This section finds the share of Rh replaced by Ag that gives Rh (fcc) a linear thermal expansion coefficient at 300 K of 17 ×10⁻⁶/K. The tolerance is 1 ×10⁻⁶/K. PBEsol calculations in VASP are used. Only the settings 0, 25, 75 and 100 % can be used.

The first run, at 0 %, gives 8 ×10⁻⁶/K. The search started at an end of the range. That result is too low. The remaining settings all lie on one side. We run 25 % next and obtain 10 ×10⁻⁶/K. The direction was right, the step too short. We continue to 75 % and get 13 ×10⁻⁶/K. We go further in the same direction, to 100 %. The result is 17 ×10⁻⁶/K. This is within the tolerance, so the search ends.